**Screening films with (001) faces that contain indium by work function**

Task: among 10 films with (001) faces that contain indium, find one with a work function of 3.814 eV, within 0.020 eV. I compute one candidate at a time, using PBE in VASP.

From previous calculations, the candidates have the following mean nearest-neighbour distances:

| candidate | crystal structure | film | mean nearest-neighbour distance (Å) |
|---|---|---|---|
| In2Sn(001) | – | 14 Å, Sn at the surface | 3.3343 |
| InAg2(001) | – | 7 Å, Ag at the surface | 2.9106 |
| Ga2In3Te3Se2(001) | C2/m | 13.5 Å | 2.7576 |
| In2AuSn2(001) | C2/m | 19.1 Å | 2.9754 |
| In2Ni2CuSb2(001) | – | 10 Å, Cu at the surface | 2.6115 |
| In(001) | bcc | 9.5 Å | 3.2366 |
| In2Ni3Sb2(001) | C2/m | 10.3 Å | 2.5714 |
| Ga2In3P5(001) | – | 14 Å, Ga at the surface | 2.6160 |
| In2Ni3Bi2(001) | C2/m | 10.4 Å | 2.6012 |
| InNi3CuSn(001) | – | 13 Å, In at the surface | 2.5365 |

I rely on a trend seen in earlier results for films with (001) faces that contain indium: a larger mean nearest-neighbour distance usually means a smaller work function.

1. Starting with InNi3CuSn(001): 4.190 eV.
2. That is above the target. Next is InAg2(001), with a larger mean nearest-neighbour distance of 2.9106 Å. Result: 3.975 eV.
3. The last two results, joined by a straight line, point to a mean nearest-neighbour distance of about 3.1907 Å. I pick In(001), at 3.2366 Å, and get 3.823 eV.

That matches 3.814 eV, so the search ends here.